A volume per atom of 25.519 Å³, within 0.700 Å³, is the target of this search among 10 crystals of space group P1. For each candidate, the volume per atom is obtained from a separate PBEsol calculation in VASP 6.6.1. Known values of the mean atomic mass for the candidates are collected in the table below.

```
candidate,mean atomic mass (u)
Rb2ZnCdH4I6O2,71.63
Si4Ge4Sn3Pb,80.52
B3P2C6N,15.04
W2MoTeO12,48.95
Si3SnSe4S4,53.92
CdCu2GeS4,55.05
GaIn3Te3S,103.63
Si3GeAs4O2,48.86
ZnCd3HgTe5,124.12
Mg3Ti2ZnSi2O12,24.11
```

Candidates are selected using a trend found in earlier results for crystals of space group P1: those with a higher mean atomic mass mostly have a larger volume per atom.

A first calculation is made for Mg3Ti2ZnSi2O12, yielding 10.882 Å³. The last result falls short of the target. A candidate with a higher mean atomic mass is therefore calculated: Si4Ge4Sn3Pb (80.52 u), which yields 25.565 Å³. The target is thereby met within the tolerance, and this crystal is taken as the one looked for.